## Which biaxial strain in the (100) plane gives Sc3Al2N5 (C2/m) the wanted density

This entry tracks a search over biaxial strain in the (100) plane for Sc3Al2N5 (C2/m). The target is a density of 4.169 g/cm³ within 0.020 g/cm³, and each run uses PET-OMAD-S in UPET. Runs can be done at -3, -1.5, 0, +1.5 and +3 % only.

A first run is made at -1.5 % and gives 4.362 g/cm³. Result too high at this point. It is known that stretching a crystal usually lowers its density. Following that, 0 % was tried and gave 4.266 g/cm³. From the last two runs, a linear estimate gives roughly +1.5 %. The closest setting that can be run is +1.5 %, and it yields 4.169 g/cm³. Close enough to 4.169 g/cm³. Done after three runs.